Which biaxial strain in the (001) plane gives NiRu3 (Pmmm) the density I wanted

I wanted to find the biaxial strain in the (001) plane at which NiRu3 (Pmmm) has a density of 11.531 g/cm³, give or take 0.020 g/cm³, and used PBE in CP2K to get there. My runs are limited to -1, 0, +1 and +2 %, with nothing in between.

At 0 % the first calculation gives 11.380 g/cm³.

At this point the value is too low. Since stretching a crystal usually lowers its density, I moved to -1 %, which gave 11.533 g/cm³. That meets the target within the tolerance, after two runs.